**Search over strain along [001] under uniaxial stress for a given volume per atom of Sn (I4_1/amd)**

The question addressed here is at which strain along [001] under uniaxial stress the volume per atom of Sn (I4_1/amd) comes to 27.04 Å³, allowing a deviation of 0.02 Å³. Calculations with PBEsol, run in VASP 6.6.1, are used to answer it. Because runs are possible only at -1.2, 0, +1.2 and +2.4 %, any setting outside this list lies beyond what the data set can address.

A first calculation at 0 % returns 26.88 Å³.

The result up to here was too low. Given that stretching a crystal usually gives it more volume, the appropriate next setting was +2.4 %, and it gave 27.21 Å³.

A linear estimate from the last two runs places the target near +1.2 %, so the next run is made at the nearest available setting, +1.2 %. It yields 27.04 Å³.

With this the search was complete, since the result is within the tolerance.